# Adjusting biaxial strain in the (0001) plane to reach a chosen volume per atom in W2Mo2TeSe7 (P3m1)

For W2Mo2TeSe7 (P3m1), the volume per atom depends on the biaxial strain in the (0001) plane. Runs with GFN1-xTB in tblite find the biaxial strain in the (0001) plane that gives 20.01 Å³, within 0.07 Å³. Calculations can be done at 0, +1, +2 and +3 % and at no other setting.

At 0 %, the first run gives 19.18 Å³.

Result so far: too low. From physics, stretching a crystal usually gives it more volume. The search therefore continues with +2 %, which gives 19.84 Å³.

The last step went the right way, but not far enough. The next run is at +3 %. It gives 20.17 Å³.

The target 20.01 Å³ falls between two neighbouring settings, +2 % and +3 %. Neither result is within the tolerance. The search stops here. The nearest result comes from +3 % and is 20.17 Å³. Interpolating linearly, the target would be reached at about +2.5 %.